Searching crystals that contain silver for a wanted elastic constant C12

I am looking for a crystal among 9 crystals that contain silver whose elastic constant C12 is 55 GPa, within 3 GPa. Each candidate is calculated in turn with PET-OMat-S in UPET 0.3.1. Earlier calculations already give the formation energy for every candidate. These values are collected in the following table.

```
candidate,structure,formation energy (eV/atom)
Al2Cu3Ag,P3m1,-0.03
Ca3Ag3SbP2,P-6,-0.71
SrAg2As2,P4/nmm,-0.44
VAg8,I4/mmm,0.14
AgSn3,P-6m2,0.05
AgPtSn2,P-3m1,-0.28
Co6NiAg,P-6m2,0.18
HfTiAg3,P4mm,-0.03
Ag2RhIr,P3m1,0.16
```

Among crystals that contain silver, the formation energy and the elastic constant C12 have mostly risen together in earlier results: where the formation energy is higher, the elastic constant C12 is usually higher. The search uses this as a guide. First candidate: HfTiAg3, with an elastic constant C12 of 118 GPa. The result is above the target. I turn to a crystal with a lower formation energy, Ca3Ag3SbP2 (-0.71 eV/atom), which gives 39 GPa. That is too low, so the next candidate should have a higher formation energy: SrAg2As2, with -0.44 eV/atom. It gives 52 GPa. That matches the target of 55 GPa, and the search stops after three runs.